Which of 11 crystals that contain sulfur has a minimum direct gap of 1.21 eV, to within 0.10 eV? Calculations with PBE in GPAW 26.7.0, one candidate at a time, answer this. The geometries used here come from an earlier relaxation with PBEsol. The table below gives the mean atomic mass of each candidate, which is already known.

```
candidate         mean atomic mass (u)
CdS (wurtzite)                      72
CsHSO4 (P2_1/c)                     33
Na6InAuS4 (R-3)                     48
Al2In2S5O (C2)                      46
Bi2Sb2Te3S3 (Cm)                   114
CaMgS2 (R-3m)                       32
Ag2S (Pn-3m)                        83
Zn2HgSeS2 (Imm2)                    79
BeCdSeS (R3m)                       58
ScAlGa2S6 (R3)                      40
In3SbS3 (R3c)                       80
```

Among crystals that contain sulfur, a higher mean atomic mass has mostly gone with a smaller minimum direct gap in earlier results. We use this to choose the next candidate.

We start with CaMgS2, which gives 3.69 eV.

Since the value is too high, a crystal with a higher mean atomic mass comes next. That is CdS, at 72 u, and it yields 1.22 eV.

That matches the target of 1.21 eV, and the search stops after two runs.